## Which pressure brings ScGe3H3O6 (R3m) to the set effective electron mass

Target: an effective electron mass of 0.65 mₑ for ScGe3H3O6 (R3m), within 0.01 mₑ, to be reached by adjusting the pressure. Runs use PBEsol in VASP 6.6.1. Calculations are available at 0, 1.5, 3 and 6 GPa and at no other settings.

Starting at 0 GPa: 0.80 mₑ. The first run used an extreme setting and gave a value that is too high, so only settings on one side remain. Next is 3 GPa, which gives 0.70 mₑ. The step helped but fell short. Continuing to 6 GPa gives 0.65 mₑ. Target reached within the tolerance after three runs, so no further runs are needed.